# Setting the Fermi velocity of NiCu (R-3m) through the choice of biaxial strain in the (0001) plane

Task: find the biaxial strain in the (0001) plane at which NiCu (R-3m) has a Fermi velocity of 3.64 ×10⁵ m/s ± 0.03 ×10⁵ m/s, using WC in FLEUR MaX-R8.1. Geometries come from an earlier relaxation with PBEsol. The available settings are -2, -1, 0, +1 and +2 %, and no others.

The first run, at 0 %, gives 3.53 ×10⁵ m/s. Since one run cannot tell which way raises the value, the next run is at +2 %, giving 3.29 ×10⁵ m/s.

A straight line through the last two runs reaches the target near -0.9 %. The nearest available setting is -1 %, which gives 3.66 ×10⁵ m/s. The result is close enough to 3.64 ×10⁵ m/s, and the search ends here.